**Finding the share of O replaced by N that sets the distance to the site's neighbours of Sr2Co2O5 (P4/mmm)**

We ask at which share of O replaced by N the distance to the site's neighbours of Sr2Co2O5 (P4/mmm) reaches 1.8260 Å, within 0.0040 Å. PBEsol calculations in VASP 6.6.1 answer this. Calculations are available only at 0, 5, 10 and 20 %.

At 5 %, the result is 1.7737 Å. The result is too low. To find the direction, we run at 20 % and obtain 1.7508 Å. This step went in the wrong direction. At 0 %, on the other side, the result is 1.8235 Å. It matches the target of 1.8260 Å within the tolerance. No further runs are needed.